This section describes a search among 10 crystals of space group R-3m for a band gap of 0.876 eV, allowing 0.100 eV. Candidates are calculated one at a time with PBE0 in VASP. The atomic positions and cell shapes had already been relaxed with PBEsol before the present calculations.

For every candidate we already know the mean atomic mass, as given in the following table.

| candidate | mean atomic mass (u) |
|---|---|
| CsIF2 | 74.45 |
| AgBiSe2 | 118.70 |
| LiCoO2 | 24.47 |
| MgZnSe2 | 61.91 |
| CaTa4Sn3O14 | 61.09 |
| Cu3AgO2 | 55.08 |
| Ge2TeSe | 87.96 |
| CdPb3S4 | 107.78 |
| TiSi3O8 | 21.68 |
| K5CuSb2 | 62.82 |

The search is guided by a trend seen in earlier results for crystals of space group R-3m, namely that those with a higher mean atomic mass mostly have a smaller band gap. Starting with Cu3AgO2, we obtain a band gap of 2.631 eV. The result lies above the target, and we therefore turn to a crystal with a higher mean atomic mass: Ge2TeSe, whose mean atomic mass is 87.96 u. It gives 0.882 eV. This crystal therefore meets the target of 0.876 eV within the tolerance, and the search ends after two runs.